Picking one of the crystals that contain indium by its band gap

We have 14 crystals that contain indium. We want one with a band gap of 1.34 eV, give or take 0.10 eV. Each candidate is calculated separately with HSE06+D3(BJ) in VASP. The geometries were fixed in advance. They had been relaxed with PBEsol. Before any run, we have the mean atomic mass of each candidate. It is listed below.

```json
[
  {"candidate": "GaInCu2O4", "structure": "P-3m1", "mean atomic mass (u)": 47.0},
  {"candidate": "Al2Ga3InN6", "structure": "P3m1", "mean atomic mass (u)": 38.5},
  {"candidate": "Al2Ga2InAs5", "structure": "I-4m2", "mean atomic mass (u)": 68.3},
  {"candidate": "GaIn2AsP2", "structure": "Cc", "mean atomic mass (u)": 72.7},
  {"candidate": "GaInCu2O4", "structure": "P2/m", "mean atomic mass (u)": 47.0},
  {"candidate": "InSb", "structure": "wurtzite", "mean atomic mass (u)": 118.3},
  {"candidate": "InBAs2", "structure": "R3m", "mean atomic mass (u)": 68.9},
  {"candidate": "In2O3", "structure": "R-3c", "mean atomic mass (u)": 55.5},
  {"candidate": "GaInSbP", "structure": "R3m", "mean atomic mass (u)": 84.3},
  {"candidate": "GaInO3", "structure": "R-3", "mean atomic mass (u)": 46.5},
  {"candidate": "AlInAs2", "structure": "R3m", "mean atomic mass (u)": 72.9},
  {"candidate": "Al2Ga3InSb6", "structure": "P3m1", "mean atomic mass (u)": 92.4},
  {"candidate": "In4SbAs2P", "structure": "R3m", "mean atomic mass (u)": 95.2},
  {"candidate": "GaIn2As3", "structure": "Cc", "mean atomic mass (u)": 87.4}
]
```

We can lean on earlier results for crystals that contain indium. In those, the band gap is mostly smaller where the mean atomic mass is higher. So we pick candidates with that in mind.

We start with GaIn2As3. The result is 0.71 eV. We fell short. So we pick AlInAs2, which has a lower mean atomic mass of 72.9 u. The result is 1.36 eV. This is close enough to 1.34 eV. So this crystal is the one we wanted.